Search over share of Sr replaced by Ca for SrSi2 (I4_1/amd): the density should come to 3.6 g/cm³ within 0.1 g/cm³. Calculations: PBEsol, GPAW 26.7.0. Only the settings 0, 25, 50, 75 and 100 % are open for runs.

Run 1 at 25 % yields 3.4 g/cm³. Too low. One run does not show which way to go, so a second run is made at 75 %: 2.9 g/cm³. A straight line through the last two runs reaches the target at about 5 %. Nearest available setting: 0 %, giving 3.6 g/cm³. That lies close enough to the target of 3.6 g/cm³, and the search stops here after three runs.